Goal: find the pressure at which CdS (zinc blende) has a volume per atom of 24.5 Å³, give or take 0.1 Å³. Method: PBE in VASP. For this check, the available settings are 0, 1, 2 and 4 GPa, so the answer has to come from one of those.

Starting point 2 GPa, result 25.2 Å³.

The value so far is too high. Since pressure lowers the volume per atom, the next run goes to 4 GPa, which gives 24.5 Å³. Close enough to the target of 24.5 Å³. Done after two runs.